# Search among crystals of space group P4/mmm for a wanted elastic constant C13

Using VASP 6.6.1 with PBEsol, the elastic constant C13 was computed candidate by candidate to find which of 10 crystals of space group P4/mmm comes to 113 GPa within 6 GPa.

Listed below is the formation energy for each candidate, as known from earlier calculations.

<table>
<tr><th>candidate</th><th>formation energy (eV/atom)</th></tr>
<tr><td>KLaSn2O6</td><td>−2.237</td></tr>
<tr><td>CuPbO2</td><td>−0.790</td></tr>
<tr><td>Ti2CuW</td><td>−0.071</td></tr>
<tr><td>Ba2NbFeO6</td><td>−2.599</td></tr>
<tr><td>YPbPS</td><td>−1.067</td></tr>
<tr><td>AlCuIr2</td><td>−0.361</td></tr>
<tr><td>Y2Sc5GaN8</td><td>−1.711</td></tr>
<tr><td>NiPt2Sn</td><td>−0.381</td></tr>
<tr><td>CaYPS</td><td>−1.888</td></tr>
<tr><td>Cs2CuSbF6</td><td>−2.197</td></tr>
</table>

Earlier results for crystals of space group P4/mmm show that those with a higher formation energy mostly have a higher elastic constant C13. This trend guided the choice of candidates.

1. The search opens with KLaSn2O6, whose elastic constant C13 comes out at 93 GPa.
2. Below target. Next is Y2Sc5GaN8, chosen for its higher formation energy (−1.711 eV/atom), with the result 115 GPa.

Hence this crystal is the one being looked for, and no further candidates need to be examined.